### Finding the biaxial strain in the (001) plane that gives Sc2AlGaInN5 (Cm) a target mean nearest-neighbour distance

At which biaxial strain in the (001) plane does the mean nearest-neighbour distance of Sc2AlGaInN5 (Cm) come to 2.121 Å, within 0.002 Å? To answer this, SevenNet-0 calculations are run in SevenNet at several settings. No run can be made at settings other than -1.5, 0, +1.5 and +3 %.

A first run is made at 0 %. It gives 2.102 Å. Because stretching a crystal usually moves its atoms apart, and the value so far is too low, the workflow moves to +1.5 %. This run gives 2.114 Å. The last two results define a straight line that reaches the target at about +2.4 %. Since the closest setting available is +3 %, the next run uses it and gives 2.121 Å. That is close enough to the target of 2.121 Å, and the search stops after three runs.